For InCuH2O2 (P-4m2), I searched for the pressure that gives a lattice parameter c of 2.7558 Å, within 0.0060 Å. The runs used PBE in GPAW. The settings available to me are 0, 2, 4, 6 and 8 GPa, and nothing in between.

Starting at 4 GPa, I got 2.8105 Å. The current value is too high. The relevant fact here is that pressure usually shortens the lattice parameters. Following it, the next setting is 8 GPa. That run gives 2.7580 Å. This is close enough to 2.7558 Å. The search ends after two runs.